Selection of crystals of three elements by mean nearest-neighbour distance

Which of 13 crystals of three elements has a mean nearest-neighbour distance of 2.98 Å, to within 0.04 Å? To answer this, the mean nearest-neighbour distance is calculated for individual candidates in turn, using SevenNet-l3i5 in SevenNet 0.13.0.

Known values of the mean atomic mass for the candidates are as follows.

```
candidate,mean atomic mass (u)
SiCO4 (P4/nbm),17.35
MnCu3N (P4/mmm),51.92
In8SbN7 (Cm),71.15
HfGeTe (P4/nmm),126.24
MnAuSi (half-Heusler),93.33
Sc2BiN3 (Immm),56.82
TaW3Si8 (Pmmm),79.76
Sc2AlSb3 (P-6m2),80.36
TiSnO4 (I4_1/a),38.43
Al3InO6 (R-3),29.18
LaSiGe (I-4m2),79.88
V6AlSn (Pm-3),56.42
Al3Co2Rh (P-3m1),50.29
```

Within crystals of three elements, earlier results show a larger mean nearest-neighbour distance for most of those with a higher mean atomic mass. This serves as a guide in choosing among the candidates. The first candidate is V6AlSn, whose mean nearest-neighbour distance comes out as 2.40 Å. With the result too low, a candidate with a higher mean atomic mass is selected, namely Sc2AlSb3 at 80.36 u. It yields 2.95 Å. This crystal matches the target of 2.98 Å within the tolerance. The search ends after two runs.